At which share of Sn replaced by C does the mean nearest-neighbour distance of SiSn (P-6m2) reach 2.055 Å, within 0.040 Å? We answer this with PBEsol+D3(BJ) calculations in GPAW. The available settings are 0, 33.3, 66.7, 83.3 and 100 %. Runs at any other setting are not possible.

At 66.7 %, the first run gives 1.898 Å. Too low. With only one point, the direction is unclear. A run at 33.3 % gives 2.057 Å. That is within the tolerance, so the search stops here. By interpolation, the setting for exactly 2.055 Å is about 33.7 %.